Problem: among 12 crystals that contain silicon, find one with a density within 0.2 g/cm³ of 6.9 g/cm³. Method: MACE-MPA-0, in MACE 0.3.16, calculating one candidate after another. The table below lists the candidates with their mean atomic mass, which is already known.

| candidate | mean atomic mass (u) |
|---|---|
| Si3Sn (P3) | 50.7 |
| PdPtSi2 (Cc) | 89.4 |
| SrHfNi4Si4 (C2/m) | 61.3 |
| Si11C (P3m1) | 26.7 |
| Ni2Pd5Si2Ge2 (P3m1) | 77.4 |
| SrZrRu2Si2 (P4mm) | 72.9 |
| VW4Si9Ge (I4mm) | 74.1 |
| Ti2PdIrSi4 (Pm) | 63.3 |
| ZnSiO3 (C2/m) | 28.3 |
| CeMoSi (P4/nmm) | 88.1 |
| Co5Si3Ge2 (P2/m) | 52.4 |
| Ti2NiMoSi4 (Pm) | 45.3 |

We can be guided by a trend seen before in crystals that contain silicon: those with a higher mean atomic mass mostly have a higher density.

Starting with Ni2Pd5Si2Ge2, we find a density of 8.5 g/cm³.

This is too high, so we turn to a crystal with a lower mean atomic mass: Ti2PdIrSi4, with 63.3 u. It gives 7.4 g/cm³.

From a straight line through the last two results we estimate a mean atomic mass of 56.9 u. The nearest candidate left is SrHfNi4Si4, with 61.3 u, giving 6.8 g/cm³.

This is the crystal we were looking for, so the search ends after three runs.